The task is to determine the share of Si replaced by Ge that brings the density of WSi2 (I4/mmm) to 10.382 g/cm³, allowing a deviation of 0.100 g/cm³. Each run is a BEEF-vdW calculation in VASP. Consider only 0, 25, 50, 75 and 100 %, since runs at any other setting are not possible here.

Start with 75 %. The result is 11.327 g/cm³. The result exceeds the target. With only one run the direction is unknown, so we calculate at 100 % as well and obtain 11.771 g/cm³. From the last two runs, a linear estimate gives 22 %. The run at the nearest setting, 25 %, yields 10.327 g/cm³. Since this agrees with the target 10.382 g/cm³ within the tolerance, the search stops here.